Calculations with PBE in the unnamed plane-wave code serve to locate the biaxial strain in its plane at which SnSb2Te4 (single layer) reaches a band gap of 0.58 eV, within 0.02 eV. Only the settings -1.5, 0, +1.5 and +3 % were available for the runs.

Starting at 0 %, the calculation gives 0.63 eV. This is too high, and one run does not show which way to go, so a second run is made at +1.5 %. It gives 0.54 eV. Between 0 % and +1.5 %, two neighbouring settings, the result passes through 0.58 eV, but neither one lies within the tolerance. The nearest result is 0.54 eV for +1.5 %. A straight line between them would reach the target at roughly +0.8 %.